**Looking through crystals of space group P3m1 for a target elastic constant C33**

I looked for a crystal with an elastic constant C33 of 280 GPa, within 9 GPa, among 16 crystals of space group P3m1, working through them one at a time with PET-OMat-S in UPET 0.3.1.

The table below lists the volume per atom of each candidate, taken from earlier calculations.

\begin{tabular}{lr}
\hline
candidate & volume per atom (Å³) \\
\hline
Mg2SeS & 25.0 \\
InNi2Au2 & 16.3 \\
Be3HgTe2S2 & 21.5 \\
CoNiPd2 & 13.3 \\
Al4Ni3Cu2Ru & 13.9 \\
Al4AsP3 & 21.5 \\
CoIrRuSi6 & 14.6 \\
AlGaIn2Sb4 & 33.3 \\
In3NiAg & 20.6 \\
Si2Ge3Pb & 25.3 \\
Cr2Mo2CN3 & 9.3 \\
MgGeN2 & 12.3 \\
AlGaIn4N6 & 14.4 \\
TiCo6Si3Pb3 & 14.7 \\
AlInAsP & 24.9 \\
Be3HgSeS3 & 17.6 \\
\hline
\end{tabular}

Since earlier results for crystals of space group P3m1 show that a larger volume per atom mostly comes with a lower elastic constant C33, I let this guide the choice.

1. The search began with CoIrRuSi6, at 213 GPa.
2. To bring the value up, the next candidate needed a smaller volume per atom, so I took MgGeN2 (12.3 Å³), which gave 285 GPa.

This is therefore the crystal the search was meant to find, reached after two runs.